At which strain along [110] under uniaxial stress does the band gap of SiGe (zinc blende) come to 1.11 eV, within 0.01 eV? This is determined by calculations with DD-r2SCANH in VASP. The crystal structures were relaxed with HSE06 beforehand. No settings other than 0, +0.75, +1.5 and +2.25 % can be run.

At +0.75 %, the first calculation yields 1.04 eV. Since the value is too low and one run does not show the trend, the next run is at +1.5 %. Result: 0.96 eV. A straight line through the last two runs reaches the target at about +0.09 %. The nearest available setting, 0 %, gives 1.11 eV. That meets the target of 1.11 eV within the set tolerance, so no further runs are needed.